This search concerns HfS2 (R-3m). We want the share of Hf replaced by Zr at which its volume per atom is 22.893 Å³, within 0.020 Å³. All runs use rev-vdW-DF2 in VASP. You can run the calculation at 0, 25, 50, 75 and 100 %, but at no other setting.

First we calculate at 0 %. This gives 22.537 Å³.

The first run used the setting at one end of the range, and its value is too low. Only settings on one side are left. The next run uses 25 %. It gives 22.657 Å³.

We draw a straight line through the last two results. It meets the target at about 74 %. We run at 75 %, the closest setting we have, and get 22.900 Å³.

The result is within the tolerance. The search is done.